We calculate the minimum direct gap of 14 crystals of space group Cm one after the other with PBE in GPAW, until a value lies within 0.09 eV of 0.82 eV.

Values of volume per atom from earlier calculations are available for all candidates and are shown in the following table.

```
candidate,volume per atom (Å³)
Ge2TeS,24.555
HfSiN2O,14.547
Al2GaSb2P,26.661
Ge6SnTe6Se,28.039
Rb2Na2Se3S3,29.405
ZnCd3Se4,27.982
MgZn5O6,12.311
Cd4B3SbO10,12.728
GePb3TeSe3,30.703
In2GeSnO7,14.313
YAl2N3,12.866
Si3Ge7,22.791
AlGa4As5,23.887
Si3Ge,22.901
```

Earlier results show a trend for crystals of space group Cm. Those whose volume per atom is larger mostly have a smaller minimum direct gap, and this guides the selection. We start with Cd4B3SbO10: 2.72 eV. Above target, so the search moves to Al2GaSb2P, with a larger volume per atom (26.661 Å³), and obtains 0.84 eV. This crystal fits the requirement within the tolerance, which completes the search after two runs.